Picking one of the sheets that contain aluminium by its electron affinity

We have 12 sheets that contain aluminium. We want one with an electron affinity of 2.91 eV, give or take 0.10 eV. Each candidate is calculated separately with PBE in VASP 6.6.1.

For each candidate, the mean nearest-neighbour distance has been calculated before. These values are collected below.

```
candidate  mean nearest-neighbour distance (Å)
AlSb                                    2.5740
Al2Ge2S5                                2.5238
Al3Se2S                                 2.3987
AlN                                     1.8049
LiAlI4                                  2.7940
AlAs                                    2.3631
CrAlBr6                                 2.5205
AlP                                     2.2737
LiAlBr4                                 2.5381
AlB2N3                                  1.5214
Al4Se3S                                 2.4178
AlB3N4                                  1.5012
```

Earlier results for sheets that contain aluminium show a trend. Those with a larger mean nearest-neighbour distance mostly have a larger electron affinity. We use this to guide our choice.

The search starts at LiAlBr4. There the electron affinity is 3.64 eV. The result is above what we want. We turn to AlP, which has a smaller mean nearest-neighbour distance of 2.2737 Å. Its calculation gives 3.03 eV. The value lies above the target. The next candidate should have a smaller mean nearest-neighbour distance. AlN has 1.8049 Å, and it gives 2.41 eV. After three runs, the search has not found the crystal it was looking for. The search rule and the results so far both point to a mean nearest-neighbour distance between 1.8049 Å and 2.2737 Å. We checked the remaining candidates against this range. None of them falls inside it. For comparison, the closest result was 3.03 eV, for AlP.